**Searching films with (110) faces for a chosen maximum atomic spin moment**

We look for a maximum atomic spin moment of 3.427 μB, within 0.100 μB, among 12 films with (110) faces. Each candidate is calculated separately. The method is BLYP, the program SIESTA. The structures used here come from an earlier relaxation with PBEsol.

The density of states near the Fermi level of every candidate is known from earlier calculations. Here they are.

```
candidate       crystal structure                    film  DOS within 0.2 eV of the Fermi level (states/eV per atom)
V2MnFe(110)                P4/mmm                   8.0 Å                                                      0.879
NiMoSi(110)          half-Heusler                   5.9 Å                                                      0.817
FePd(110)                  P4/mmm                   3.8 Å                                                      0.983
TiCu2Au(110)               P4/mmm                   8.9 Å                                                      0.859
FeCoSi(110)                     –  8 Å, Fe at the surface                                                      0.876
MnCoNiPd(110)                Pmm2                   4.2 Å                                                      1.074
MnFe3NiPt(110)               P4mm                   3.6 Å                                                      1.134
Fe3Si(110)                  Fm-3m                   7.8 Å                                                      0.879
CoCuSi(110)                     –  8 Å, Cu at the surface                                                      0.757
FeCo2NiB2(110)               Fmm2                   7.2 Å                                                      0.900
Ti2Co(110)                 I4/mmm                  10.4 Å                                                      1.159
FeNi2Pt(110)                 Imma                   6.3 Å                                                      0.934
```

Among films with (110) faces, a higher density of states near the Fermi level mostly goes with a larger maximum atomic spin moment. Earlier results show this. It guides our choice. The first candidate is Fe3Si(110). Its maximum atomic spin moment comes out as 2.599 μB. Too low. We need a higher density of states near the Fermi level, so we take FePd(110) (0.983 states/eV per atom). It gives 3.129 μB. Linear estimate puts the density of states near the Fermi level at about 1.041 states/eV per atom, so MnCoNiPd(110) (1.074 states/eV per atom) is next. It gives 3.720 μB. After three runs, the search stops. The results and the search rule point to a density of states near the Fermi level between 0.983 states/eV per atom and 1.074 states/eV per atom. None of the remaining candidates lies there. The nearest value came from MnCoNiPd(110): 3.720 μB.